### Matching a wanted effective electron mass across sheets that contain chlorine

The task: find one of 10 sheets that contain chlorine whose effective electron mass is 0.18 mₑ, within 0.01 mₑ. We calculate candidates one by one with r2SCAN+D3(BJ) in GPAW.

We already know the band gap of every candidate from earlier calculations. Here they are.

```
candidate	form	band gap (eV)
MgCl2	single layer	7.1
BiClO	single layer	3.2
Cd2I3Cl	3 layers	2.5
CdCl2	2 layers	4.5
BiTeCl	2 layers	1.3
ZnCdBr2Cl2	single layer	4.2
GaTeCl	2 layers	2.7
AlCl3	single layer	6.3
MgCd2Cl6	single layer	4.9
Bi2BrClO2	single layer	3.0
```

Among sheets that contain chlorine, a larger band gap mostly goes with a larger effective electron mass, as earlier results show. This guides our next pick.

Candidate one is CdCl2. The calculation gives 0.42 mₑ. Too high. BiClO has a smaller band gap, 3.2 eV. Its result is 0.29 mₑ. Fit a straight line to the last two results. The target sits at a band gap of about 2.1 eV. Cd2I3Cl, with 2.5 eV, is the best match left and yields 0.43 mₑ. The rule of thumb fails for Cd2I3Cl. Its value moves the wrong way. The band gap explains only part of the trend. The search continues. We need a lower value, so we move to a smaller band gap. BiTeCl has 1.3 eV and gives 0.18 mₑ. This crystal fits the target of 0.18 mₑ. We end the search here.